## Search for a target phonon-limited hole mobility at 300 K among crystals that contain indium

This section looks for a phonon-limited hole mobility at 300 K of 52 cm²/(V s), to within 10 cm²/(V s), among 15 crystals that contain indium. The phonon-limited hole mobility at 300 K of each candidate is computed separately with PBEsol in Quantum ESPRESSO. For the mobility, the bands were fitted to HSE06 in VASP, and the electron–phonon couplings come from a GGA in Quantum ESPRESSO. Values of the effective hole mass for all candidates were available from earlier calculations and are collected below.

\begin{tabular}{lrr}
\hline
candidate & structure & hole mass (mₑ) \\
\hline
AlInP2 & P3m1 & 0.293 \\
AlInAs2 & P-4m2 & 0.110 \\
AlInAsP & Pmm2 & 0.176 \\
AlInP2 & R3m & 0.247 \\
AlIn2N3 & I-4m2 & 0.182 \\
ScInN2 & P-4m2 & 1.103 \\
GaInP2 & P-4m2 & 0.160 \\
AlInP2 & P-4m2 & 0.244 \\
GaInP2 & R3m & 0.159 \\
InBSbP & R3m & 0.154 \\
InAlN2 & R3m & 0.329 \\
YInSeS & R3m & 0.266 \\
InBN2 & P-4m2 & 0.302 \\
Al2GaInN4 & R3m & 0.535 \\
Ga2InN3 & I-4m2 & 0.215 \\
\hline
\end{tabular}

Earlier results for crystals that contain indium show that those with a larger effective hole mass mostly have a lower phonon-limited hole mobility at 300 K. This trend guides the choice of candidates.

A first calculation for InBN2 gives 85 cm²/(V s).

This is too high, so a crystal with a larger effective hole mass is next: InAlN2, with an effective hole mass of 0.329 mₑ. It gives 49 cm²/(V s).

This result lies within the tolerance, so this crystal is the one looked for.